### The mean nearest-neighbour distance of WMoSeS3 (P3m1) as a function of the biaxial strain in the (0001) plane

This part of the report searches for the biaxial strain in the (0001) plane that gives WMoSeS3 (P3m1) a mean nearest-neighbour distance of 2.417 Å, within 0.001 Å, based on calculations with PET-OMat-S+D3(BJ) in UPET. Only the settings -1.2, 0, +1.2 and +2.4 % were available for the runs.

The first run, at 0 %, gives 2.424 Å.

It is known that stretching a crystal usually moves its atoms apart. As the current value was too high, this pointed towards −1.2 %, and that run returned 2.417 Å.

This meets the target of 2.417 Å within the tolerance, which brought the search to an end.